Adjusting the pressure to obtain a chosen basal-plane lattice thermal conductivity at 300 K for BN (P6_3/mmc)

At which pressure does the basal-plane lattice thermal conductivity at 300 K of BN (P6_3/mmc) come to 503.9 W/(m K), within 20.0 W/(m K)? This question is answered here with r2SCAN+rVV10 calculations in VASP 6.6.1. Only the settings 0, 2, 4 and 8 GPa were available for the runs.

The search begins at 0 GPa, where the result is 357.7 W/(m K).
A value below the target was obtained in the first run, which used a setting at one end of the range. The search is therefore continued on the one remaining side, with 4 GPa. The result is 471.5 W/(m K).
The last step went in the right direction but not far enough, so the next run was made further on at 8 GPa, which gives 561.2 W/(m K).
Neither 4 GPa nor 8 GPa meets the tolerance, although the target of 503.9 W/(m K) lies between their results and the two settings are neighbours. The closest result is 471.5 W/(m K), from 4 GPa. Drawing a straight line between both results gives about 5.4 GPa for the target.